# Identification of a crystal with a specified density of states near the Fermi level among films that contain titanium

One of 10 films that contain titanium with a density of states near the Fermi level of 0.677 states/eV per atom, within a tolerance of 0.020 states/eV per atom, is sought. The candidates are calculated in turn with PBEsol, using the unnamed code.

From earlier calculations, the mean nearest-neighbour distance is known for each of the candidates. The table below gives these values.

```
candidate        crystal structure                     film  mean nearest-neighbour distance (Å)
Ti2InNi2(100)             P4_2/mnm                   10.3 Å                                2.476
TiTaSi4(110)                  F222                    6.2 Å                                2.441
Ti3Al2Mo(11-20)              P-3m1                    8.9 Å                                2.655
TiAlCu2(110)               Heusler                    6.3 Å                                2.549
Ti2Co(001)                       –  10 Å, Ti at the surface                                2.501
Hf4TiN5(110)                I4/mmm                    6.7 Å                                2.147
ZrTi2N3(110)                I4/mmm                    8.7 Å                                2.050
TiTaC(110)                    Imma                    4.3 Å                                2.103
ZrHfTi2N2(100)                Cmmm                   10.4 Å                                2.110
TiSe(11-20)              NiAs type                   10.1 Å                                2.505
```

In earlier results for films that contain titanium, the density of states near the Fermi level mostly rises with the mean nearest-neighbour distance, a larger mean nearest-neighbour distance going with a higher density of states near the Fermi level. This trend guides the selection.

1. The search begins with TiSe(11-20), and its density of states near the Fermi level is found to be 0.803 states/eV per atom.
2. A crystal with a smaller mean nearest-neighbour distance is needed because the last value is too high. The choice falls on TiTaSi4(110) (mean nearest-neighbour distance 2.441 Å), which gives 0.660 states/eV per atom.

The target is met by TiTaSi4(110), for which 0.660 states/eV per atom is obtained. In all, two runs were required.